Using PBEsol in VASP, runs at several settings of pressure are made until the minimum optical phonon frequency of TaAlO4 (Cmmm) lies within 0.5 cm⁻¹ of 118.5 cm⁻¹. Results can be obtained for 0, 3, 6 and 9 GPa, and for no other settings.

Run one is made at 0 GPa and gives 108.0 cm⁻¹.

Result of the first run: too low, at an extreme setting. That leaves the settings on one side only. Next: 6 GPa, which gives 115.7 cm⁻¹.

Drawing a straight line through the last two results puts the target at about 8.2 GPa, so 9 GPa is run next and gives 118.4 cm⁻¹.

That result is close enough to the target of 118.5 cm⁻¹, and the search stops after three runs.